### Biaxial strain in its plane as a means of fixing the electron affinity of HfSn2Se5S (single layer)

For HfSn2Se5S (single layer), the biaxial strain in its plane is sought that gives an electron affinity of 5.531 eV, with a tolerance of 0.008 eV. All runs use PBEsol in GPAW 26.7.0. Calculations can be carried out at the following settings only: -1.5, -0.75, 0, +0.75 and +1.5 %.

Starting at 0 %, the calculation yields 5.569 eV. The result lies above the target. A single run cannot indicate the direction of change, so a second is made at -1.5 %, returning 5.484 eV.

Estimate (straight line through the last two runs): about -0.67 %. Next run at -0.75 %, nearest available. Result: 5.528 eV. That lies within the tolerance, and no further runs are needed.